At which shear strain between [001] and [110] does the band gap of AlSb (zinc blende) reach 1.76 eV? A deviation of 0.02 eV is allowed. The runs use mBJ in VASP. These calculations used fixed structures. They had been relaxed earlier with PBEsol. The settings at which a calculation may be performed are restricted to 0, +1.8, +3.6 and +5.4 %.

The first result is 1.49 eV. It comes from the run at +3.6 %.

This is too low. One run does not show which way to go. So the second run is at +1.8 %. It gives 1.66 eV.

Draw a straight line through the last two results. It meets the target near +0.7 %. The closest setting is 0 %, which gives 1.75 eV.

The target is met within the tolerance. That ends the search after three runs.